# Screening sheets that contain antimony for a target ionisation energy

I am looking for a crystal among 11 sheets that contain antimony whose ionisation energy is 5.678 eV, give or take 0.070 eV. Each candidate is calculated separately with LDA in CP2K 2026.2. Earlier calculations give the band gap for each candidate, as follows.

| candidate | form | band gap (eV) |
|---|---|---|
| In2Sb2Te3Se3 | single layer | 0.23 |
| Ge2Sb2S5 | single layer | 0.50 |
| BiSbBr6 | single layer | 2.56 |
| BiSbCl6 | single layer | 2.72 |
| BiSbSeS2 | single layer | 0.56 |
| Bi2Sb2Se5S | single layer | 0.57 |
| Bi2Sb2Se3S3 | single layer | 0.52 |
| Bi3SbSe6 | single layer | 0.67 |
| BiSbI6 | single layer | 2.24 |
| Bi2Sb4Te3Se6 | 2 layers | 0.42 |
| ScSbTe3 | single layer | 0.33 |

Earlier results for sheets that contain antimony show that those with a larger band gap mostly have a higher ionisation energy. I used this to guide the choice.

I began with Bi2Sb4Te3Se6. Its ionisation energy comes out as 5.309 eV. Since the result is below the target, I picked a crystal with a larger band gap: Bi2Sb2Se5S, at 0.57 eV. It gives 5.631 eV. This crystal meets the criterion, so I stopped after two runs.